Finding the strain along [0001] under uniaxial stress at which Zn2Hg2Te2SeS (P3m1) reaches a target density

The aim of this numerical experiment is to find the strain along [0001] under uniaxial stress at which the density of Zn2Hg2Te2SeS (P3m1) reaches 6.849 g/cm³, within 0.007 g/cm³, using Stillinger-Weber calculations in LAMMPS. Only the settings -3, -1.5, 0, +1.5 and +3 % are admissible in the runs, which means that the search proceeds over these values alone.

The first run, at +3 %, gives 6.731 g/cm³.

As the current result is too low and stretching a crystal usually lowers its density, the search continues on the side this indicates, with 0 %. That run gives 6.808 g/cm³.

The linear estimate from the last two runs places the target at roughly −1.6 %, so the next run is made at −1.5 %, the nearest setting available. It gives 6.844 g/cm³.

Since this falls inside the tolerance, the search ends, after three runs in total.